Searching crystals that contain scandium for a wanted effective electron mass

The task is to find, among 13 crystals that contain scandium, a crystal with an effective electron mass of 0.291 mₑ give or take 0.020 mₑ. We work through the candidates one by one, using PBE in VASP. All calculations start from crystal structures relaxed with PBEsol.

Here are the values of band gap for the candidates, known from earlier calculations.

| candidate | structure | band gap (eV) |
|---|---|---|
| YSc2In2N5 | R3m | 0.74 |
| Sc2GaBN4 | Pm | 1.86 |
| Sc2InN3 | P-3m1 | 1.02 |
| ScInSi2O7 | C2 | 3.71 |
| YSc2AlN4 | P1 | 0.41 |
| ScGaInN3 | Cm | 1.44 |
| ScInN2 | P4/mmm | 0.65 |
| ScAlInN3 | P3m1 | 1.71 |
| YSc2InN4 | Cmme | 0.73 |
| Sr2ScNbO6 | I4/mmm | 2.74 |
| Y3ScGa4In4N12 | P3m1 | 1.28 |
| Sr2ScTaO6 | C2/c | 3.48 |
| BaSrScTaO6 | P4/nmm | 3.18 |

For crystals that contain scandium, earlier results point to a simple trend: the band gap and the effective electron mass tend to rise together, so a larger band gap mostly means a larger effective electron mass. That trend guides our choice. The first candidate is YSc2In2N5, and its effective electron mass comes out at 0.369 mₑ. Too high. The next candidate should have a smaller band gap, so we pick YSc2AlN4, with 0.41 eV, and get 0.278 mₑ. This is the crystal that meets the target, found after two runs.